Here we search among 11 crystals that contain carbon for one with a longitudinal speed of sound of 6.650 km/s, within 0.100 km/s. Each candidate is calculated in turn with MACE-MPA-0 in MACE. The following table summarises what earlier calculations tell us about the volume per atom of each candidate.

| candidate | structure | volume per atom (Å³) |
|---|---|---|
| TiVC | R3m | 12.0 |
| Zr2Ta3C5 | R-3m | 11.9 |
| TaNb2CN2 | P-3m1 | 11.1 |
| W2GeC | P6_3/mmc | 13.0 |
| Si8SnC | R3m | 19.8 |
| NbMoSiC | P3m1 | 13.0 |
| MgSnSeC | Amm2 | 20.9 |
| Ta5NbC2N | P1 | 13.9 |
| NbVC | P4/nmm | 12.3 |
| Hf3NbC4 | Pm-3m | 12.3 |
| Si3GeSnC3 | Pmm2 | 14.2 |

Within crystals that contain carbon, earlier results show the volumes per atom and longitudinal speeds of sound mostly moving in opposite directions, with a larger volume per atom usually meaning a lower longitudinal speed of sound. This is what guides our choice. For the first candidate, Ta5NbC2N, the calculation gives 5.509 km/s. Too low, so we move to a smaller volume per atom and try TaNb2CN2 (11.1 Å³). Its result is 6.674 km/s. So this is the crystal in question, and no further candidates need to be checked.